### Finding a Young's modulus match among crystals that contain boron

Which of 9 crystals that contain boron has a Young's modulus of 371.17 GPa, within 9.00 GPa? Candidates are calculated one by one with PET-OMat-S in UPET 0.3.1.

Volume per atom of the candidates, from earlier calculations:

```
candidate        volume per atom (Å³)
GaB3Sb2AsP (Pm)                17.642
B4AsP3 (I-42m)                 12.268
GaB3P4 (Amm2)                  13.891
FeCoB (Ima2)                    8.874
In3BAs4 (Pm)                   25.145
FeCoB2 (Amm2)                   7.858
CoNi3B4 (Pm)                    7.963
Cr3GaB4 (Pmmm)                  8.823
TiB (I4_1/amd)                 10.621
```

For crystals that contain boron, a larger volume per atom has mostly gone with a lower Young's modulus in earlier results. That trend steers the selection. Starting with FeCoB, the Young's modulus comes out as 314.51 GPa. The result is below target, so FeCoB2, with a smaller volume per atom of 7.858 Å³, is next. It gives 370.30 GPa. Target met. This crystal ends the search after two runs.